### Which of the crystals of space group P-3m1 that contain arsenic has the wanted elastic constant C33

The question is which of 11 crystals of space group P-3m1 that contain arsenic has an elastic constant C33 of 43.46 GPa, within 7.00 GPa. The elastic constant C33 is calculated with PET-OMat-S in UPET, one candidate at a time.

Values of the formation energy from earlier calculations are available for all candidates and are shown below.

| candidate | formation energy (eV/atom) |
|---|---|
| LaAl2As2 | -0.59 |
| KEuPt2As2 | -0.77 |
| VFeAs2 | -0.25 |
| VCrAs2 | -0.28 |
| KEuNi2As2 | -0.57 |
| BaCaLi2As2 | -1.02 |
| BaSrIn4As4 | -0.61 |
| SrCa2As2 | -1.17 |
| AlIn2As3 | -0.08 |
| Nb2AlAsS4 | -0.72 |
| CaV2As2 | -0.56 |

Earlier results for crystals of space group P-3m1 that contain arsenic show that those with a higher formation energy mostly have a higher elastic constant C33, and this guides the choice of candidates.

1. The crystal KEuNi2As2 comes first, and its elastic constant C33 turns out to be 59.17 GPa.
2. Since the result lies above the target, the next candidate should have a lower formation energy. The crystal LaAl2As2, with -0.59 eV/atom, gives 128.40 GPa.
3. Contrary to the rule of thumb, LaAl2As2 took the result further from the target, which shows that the formation energy does not decide the matter alone. The search goes on. As the result is too high, the search moves to a lower formation energy and takes BaCaLi2As2 (-1.02 eV/atom), which comes out at 62.95 GPa.
4. Following a straight line through the last two results, the target should lie at a formation energy of about -1.15 eV/atom. The nearest candidate still available is SrCa2As2, with -1.17 eV/atom, and it gives 42.50 GPa.

With this the result falls inside the tolerance, which identifies the crystal that was looked for.